Which of 11 crystals of space group Cm that contain oxygen reaches a band gap of 0.531 eV, within 0.100 eV? To answer this, I computed the band gap of one candidate at a time with LDA in GPAW.

The following table gives the previously calculated formation energy for each candidate.

```
candidate   formation energy (eV/atom)
TaVSb2O10                      -2.1875
TiZnMoO6                       -2.4820
BaZr2PbO6                      -3.2393
Zn3CdO4                        -1.5465
In2SiGeO7                      -2.2314
MgCd2O3                        -1.7390
Al3GaO6                        -3.0423
Mg2ZnCd3O6                     -1.8371
MgZnCdO3                       -1.9285
Mg5CdO6                        -2.5893
Mg2Zn3CdO6                     -2.0146
```

For crystals of space group Cm that contain oxygen, previous results indicate that the band gap is mostly smaller when the formation energy is higher. This guided my selection.

1. The first candidate was TaVSb2O10, for which I obtained a band gap of 1.112 eV.
2. That is too high. Moving to a higher formation energy, I calculated MgZnCdO3, whose formation energy is -1.9285 eV/atom, and found 0.768 eV.
3. A linear estimate from the last two results places the target near a formation energy of -1.7501 eV/atom. The nearest remaining candidate is MgCd2O3, with -1.7390 eV/atom, which gave 0.390 eV.
4. Drawing a straight line through the two most recent points, I expect the target at a formation energy of roughly -1.8097 eV/atom. I therefore calculated Mg2ZnCd3O6, whose formation energy of -1.8371 eV/atom is the closest left, and obtained 0.584 eV.

This crystal is therefore the one I was looking for.